This memo tracks a search through 10 crystals that contain indium for a minimum direct gap of 0.18 eV, within 0.04 eV. Each candidate is run separately with PBE in Quantum ESPRESSO. We did not relax the structures in this step. That had already been done with PBEsol.

The mean atomic mass of each candidate is already known and is listed below.

| candidate | mean atomic mass (u) |
|---|---|
| Ga2InP3 (Imm2) | 57.9 |
| In2Se3 (Imm2) | 93.3 |
| In2IBr (Amm2) | 109.1 |
| In2Te3 (Imm2) | 122.5 |
| In2S3 (Imm2) | 65.2 |
| InB2SbN2 (Cm) | 47.7 |
| InAgO2 (P6_3/mmc) | 63.7 |
| YAlInN3 (I4mm) | 45.5 |
| Al2GaInS6 (P-3m1) | 43.1 |
| Ga3InP4 (P-4m2) | 56.0 |

Within crystals that contain indium, the minimum direct gap is mostly smaller when the mean atomic mass is higher, based on earlier results. We lean on that here.

For the first candidate, YAlInN3, the minimum direct gap is 1.10 eV. That is too high, so we move to a crystal with a higher mean atomic mass: In2IBr, at 109.1 u. It gives 0.96 eV. Since the value is too high, we try In2Te3, which has a higher mean atomic mass of 122.5 u. Result: 0.19 eV. The search is done, since this crystal is the match. Total: three runs.